Using VASP 6.6.1 with rev-vdW-DF2, we locate the biaxial strain in the (0001) plane at which W2Mo2Se7S (P3m1) reaches a band gap of 0.35 eV to within 0.01 eV. The available settings are limited to 0, +0.5, +1 and +1.5 %.

The search begins at +1 %, which gives 0.43 eV. Since one run alone does not reveal the direction and the value is too high, we try 0 % next and obtain 0.62 eV. From a straight line through the two most recent runs, the target lies at roughly +1.42 %. At +1.5 %, the closest available setting, we find 0.35 eV. This lies within the tolerance of the target, and the search ends here.